### Adjusting the share of Sn replaced by Ge to obtain a chosen lattice parameter a for Sn2SeS3 (C2)

Using the unnamed code with r2SCAN, runs at several settings were made to find the share of Sn replaced by Ge at which the lattice parameter a of Sn2SeS3 (C2) is 5.78 Å, within 0.01 Å. Only the settings 0, 25, 50, 75 and 100 % were available for the runs.

A first run was made at 25 % and gave 5.91 Å.

The result is above the target, but with only one run it is not clear in which direction to change the setting, so I ran a second calculation at 0 %, giving 5.94 Å.

Because the last step was in the wrong direction, 50 %, on the opposite side, was tried next, and it gives 5.84 Å.

Drawing a straight line through the last two results, the target would be reached at about 80 %. The closest setting available is 75 %, and it gives 5.79 Å.

Since this result lies within the tolerance, the search was complete after four runs.